## Finding the share of Nb replaced by Ta that gives TiNbAl2 (P4/mmm) the wanted density

Here we search for the share of Nb replaced by Ta that gives TiNbAl2 (P4/mmm) a density of 7.290 g/cm³, within 0.100 g/cm³. Each run is a calculation with PET-OMAD-S in UPET. For this question, the runs are limited to 0, 16.7, 50, 83.3 and 100 %. Other settings cannot be computed here.

The calculation at 50 % comes first and gives 6.161 g/cm³.

Since the value is too low and we do not yet know which way to go, we add a run at 16.7 %, which gives 5.399 g/cm³.

Following a straight line through the last two runs, the target should be at about 99 %. So we try 100 %, the nearest available setting, and get 7.310 g/cm³.

Good, that lies within the tolerance of the target value. The search ends here.

For an overview, the following table collects all the runs in the order they were carried out.

| share replaced (%) | density (g/cm³) |
|---|---|
| 50 | 6.161 |
| 16.7 | 5.399 |
| 100 | 7.310 |